This entry determines the strain along [100] under uniaxial stress at which CeZnCu (Imm2) attains a volume per atom of 19.907 Å³, within a tolerance of 0.010 Å³. The calculations use MACE-MPA-0 and were run in MACE 0.3.16. It should be understood that results can be obtained solely at 0, +1, +2 and +3 %.

The first run, at +1 %, gives 19.838 Å³. At this stage the result is too low. It is known that stretching a crystal usually gives it more volume, and the search therefore moves to +3 %, where the value is 19.979 Å³. Drawing a straight line through the two most recent results, one expects the target at roughly +2.0 %. At +2 %, the nearest setting to this, the value is 19.906 Å³. It agrees with the target of 19.907 Å³ within the tolerance, which concludes the search.